For InTe (rock salt) I look for the pressure at which the volume per atom comes to 28.904 Å³, within 0.100 Å³, using PBE calculations in GPAW 26.7.0. Runs are possible at 0, 1, 2, 3 and 4 GPa, and at no other settings.

My first calculation is at 0 GPa. It gives 30.726 Å³. So far the result is too high, and I know that pressure lowers the volume per atom. That points me to 2 GPa. It gives 29.401 Å³. A linear estimate based on the last two runs points to about 2.8 GPa. At 3 GPa, the nearest available setting, the result is 28.856 Å³. This is near enough to 28.904 Å³, and the search is finished.